Finding a wanted minimum direct gap among crystals that contain nitrogen

Here we go through 9 crystals that contain nitrogen, calculating the minimum direct gap of one at a time with LDA in SIESTA 5.4.2, until one reaches 2.52 eV within 0.08 eV. For guidance, the table below gives the known mean atomic mass of each candidate.

```
candidate,structure,mean atomic mass (u)
InBPN,R3m,42.65
Al2GaInN4,Cm,36.82
Si2GeN4,R3m,26.40
Al5InN6,P3m1,27.81
Sc4GaN5,R3m,31.96
YSc2GaN4,P1,38.07
YSc2In2N5,R-3m,47.85
AsNO,Cc,34.98
GaBAsN,P-6m2,42.37
```

Among crystals that contain nitrogen, a higher mean atomic mass has in earlier results mostly gone with a smaller minimum direct gap, and we use this to pick the next candidate.

Our first choice is YSc2In2N5, with a result of 1.06 eV. Since the value is too low, we move to YSc2GaN4, which has a lower mean atomic mass (38.07 u). The result is 0.53 eV. This goes against the rule of thumb, since YSc2GaN4 moved away from the target. The mean atomic mass is clearly not the only factor, and the search goes on. We need a higher value, so we choose Si2GeN4 with its lower mean atomic mass of 26.40 u. It gives 2.57 eV. The search ends here, since this crystal is the one sought.